Finding the biaxial strain in the (0001) plane at which Ga2PN (P3m1) reaches a wanted in-plane stress

We look for the biaxial strain in the (0001) plane at which Ga2PN (P3m1) has an in-plane stress of −7.357 GPa (to within 0.600 GPa), using PBE in Quantum ESPRESSO 7.5. Runs can be performed at -3, -1.5, +1.5 and +3 %, but not at any intermediate setting.

A first run at +3 % gives 5.686 GPa. The value we have is too high, and more stretching needs more tensile stress. This places the next run at +1.5 %, which returns 3.013 GPa. Fitting a straight line to the last two runs gives about −4.3 %. Running at −3 %, the nearest setting, yields −7.093 GPa. This matches the target of −7.357 GPa within the tolerance, so the search ends.